The task is to find, among 13 crystals that contain bismuth, a crystal with a transverse speed of sound of 2.283 km/s, give or take 0.060 km/s. We compute the candidates one by one with MACE-MPA-0 in MACE. The mean atomic mass of each candidate is already known:

| candidate | structure | mean atomic mass (u) |
|---|---|---|
| K2TlBi3S6 | C2/m | 91.8 |
| Li2TaBiN4 | C2/m | 57.5 |
| CdBi2O6 | Pmn2_1 | 69.6 |
| NaTiSnBiO6 | R3 | 49.5 |
| CsNa2Bi | Heusler | 97.0 |
| AgBiO2 | R-3m | 87.2 |
| LaSc2BiO6 | P-3m1 | 53.4 |
| Ni6Sn2BiSb | Pmm2 | 92.0 |
| CuGeBiSe | R3m | 106.0 |
| PbBiSbO6 | P312 | 70.4 |
| BaSrBi5Sb | P4/mmm | 174.0 |
| KHf2BiO6 | C2/m | 70.1 |
| KBiO3 | R-3 | 59.2 |

In crystals that contain bismuth, a lower transverse speed of sound mostly goes with a higher mean atomic mass, according to earlier results. This guides the search.

The first candidate is AgBiO2. Its transverse speed of sound comes out as 1.473 km/s. The value is below the target. We move to a lower mean atomic mass and try NaTiSnBiO6 (49.5 u), which gives 3.194 km/s. Fitting a straight line to the last two results points to about 69.5 u in mean atomic mass. Among those left, CdBi2O6 is nearest with 69.6 u. Its result is 2.429 km/s. A straight line through the last two results puts the target at a mean atomic mass of about 73.4 u. Of the remaining crystals, PbBiSbO6 comes nearest (70.4 u). It gives 2.251 km/s. That matches 2.283 km/s. The search ends after four runs.